Calculations with r2SCAN in VASP are used to find the biaxial strain in the (010) plane at which Pd4Si3Ge (Pm) has a mean nearest-neighbour distance of 2.4336 Å, within 0.0020 Å. The workflow accepts -3, -2, -1 and 0 % as settings and no others.

A first calculation at 0 % gives 2.4473 Å. It is known that stretching a crystal usually moves its atoms apart. As the value so far is too high, -1 % is the appropriate next setting. It yields 2.4385 Å.

From the last two runs, a linear estimate places the target at about -1.6 %. At -2 %, the nearest setting available, the result is 2.4305 Å. Between -2 % and -1 % the result passes the target of 2.4336 Å, but both values stay outside the tolerance and no further setting is available. The best result is 2.4305 Å, at -2 %. A straight line through the two results reaches the target at about -1.6 %.